**Finding a suitable band gap among crystals that contain gallium**

Here the question is which of 9 crystals that contain gallium reaches a band gap of 3.53 eV, within 0.10 eV. The candidates are calculated with AM05 in VASP 6.6.1, one at a time. The crystal structures were relaxed beforehand with r2SCAN, a different method from the one used for these values. The table below gives the known mean atomic mass of each candidate.

| candidate | structure | mean atomic mass (u) |
|---|---|---|
| KNa3Ga6 | I4mm | 53 |
| GaPbBiTe4 | I-4m2 | 142 |
| Ga2HgS4 | I-4 | 67 |
| AlGaInTe3 | C2/m | 99 |
| Al2GaB3N6 | P3m1 | 20 |
| GaTlTeS | Fmmm | 108 |
| TaNbGa2O8 | P2 | 45 |
| Ga2S3 | Cc | 47 |
| AlGaCdTe2S2 | C2 | 75 |

The choice is guided by earlier results for crystals that contain gallium. In these, a higher mean atomic mass mostly comes with a smaller band gap.

We begin with KNa3Ga6. Its band gap comes out as 0.00 eV. As the value falls short of the target, a crystal with a lower mean atomic mass is chosen next. This is Al2GaB3N6, at 20 u, and the result is 3.50 eV. This matches the target within the tolerance, so this crystal is the one we were looking for.